Search for a target Drude plasma energy among crystals that contain rhodium

Which of 10 crystals that contain rhodium has a Drude plasma energy of 7.036 eV, within 0.100 eV? The Drude plasma energy is calculated for one candidate at a time with r2SCAN+rVV10 in the unnamed plane-wave code.

For each candidate, the volume per atom from earlier calculations is as follows.

| candidate | volume per atom (Å³) |
|---|---|
| Al3Ni2Rh (P-3m1) | 12.261 |
| NbAlRh2 (P4/mmm) | 14.323 |
| Al3NiRhRu (P4mm) | 12.695 |
| AlCuRh2 (P4/mmm) | 12.809 |
| AlRh2Mo (P4/mmm) | 13.748 |
| Al2RhRu (Heusler) | 13.092 |
| AlRh2W (P4/mmm) | 13.783 |
| TiAlCuRh (F-43m) | 13.708 |
| AuRhSn2 (P-3m1) | 20.367 |
| RhW (P4/mmm) | 14.513 |

In earlier results for crystals that contain rhodium, those with a larger volume per atom mostly showed a higher Drude plasma energy. Candidates are chosen with this in mind.

The first candidate, Al3NiRhRu, gives a Drude plasma energy of 4.429 eV.

Since the value is too low, AuRhSn2 follows, with its larger volume per atom of 20.367 Å³. The result is 6.970 eV.

This crystal is therefore the one sought, and the search ends.